**Target net spin moment per atom search across films with (11-20) faces**

We go through 11 films with (11-20) faces one at a time, computing the net spin moment per atom with LDA in SIESTA 5.4.2, until one lands within 0.04 μB of 1.20 μB. We take structures that were relaxed beforehand with PBEsol, not with the method of these calculations.

For each candidate, the density of states near the Fermi level is already known from earlier calculations. The table collects these values.

| candidate | crystal structure | film | DOS within 0.2 eV of the Fermi level (states/eV per atom) |
|---|---|---|---|
| CoNi(11-20) | R-3m | 7.3 Å | 1.390 |
| NbVN2(11-20) | P-6m2 | 8.5 Å | 0.516 |
| FePd(11-20) | R-3m | 4.0 Å | 0.996 |
| ZnCoSO(11-20) | P3m1 | 3.4 Å | 0.989 |
| CrFeTe2(11-20) | P-3m1 | 6.0 Å | 1.031 |
| CoRu3Mo3(11-20) | R3m | 6.7 Å | 1.214 |
| Fe2Pd3Te5(11-20) | – | 10 Å, Fe at the surface | 0.818 |
| HfVN2(11-20) | P-6m2 | 8.9 Å | 0.643 |
| CoPtO2(11-20) | R-3m | 5.6 Å | 0.818 |
| Al3Co3Cu3Ir(11-20) | – | 8 Å, Co at the surface | 0.824 |
| Al3Co(11-20) | R-3m | 8.4 Å | 0.756 |

Within films with (11-20) faces, earlier results show that a higher density of states near the Fermi level mostly means a larger net spin moment per atom. The search relies on this rule for these crystals only.

Al3Co(11-20) goes first, with a net spin moment per atom of 0.13 μB.

That is too low, so we move to a crystal with a higher density of states near the Fermi level: CoRu3Mo3(11-20), at 1.214 states/eV per atom. It gives 0.10 μB.

This does not fit the rule of thumb: CoRu3Mo3(11-20) lands further from the target. Other things besides the density of states near the Fermi level matter, so we keep searching. Since the value is too low, we try CoNi(11-20), which has a higher density of states near the Fermi level (1.390 states/eV per atom). Result: 1.17 μB.

That settles it. This crystal is the one sought, found after three runs.